Calculations with PBEsol, performed in Quantum ESPRESSO, are used to find the pressure that brings the mean nearest-neighbour distance of IrRu6 (P-3m1) to 2.621 Å within 0.001 Å. The set of settings for which runs are possible is limited to 0, 1.5, 3 and 6 GPa.

A first run at 0 GPa gives 2.627 Å. It is known that pressure usually brings the atoms closer together. With the value so far too high, 3 GPa was therefore calculated next, giving 2.621 Å. The target value, 2.621 Å, is thus reached within the tolerance, and the search was stopped.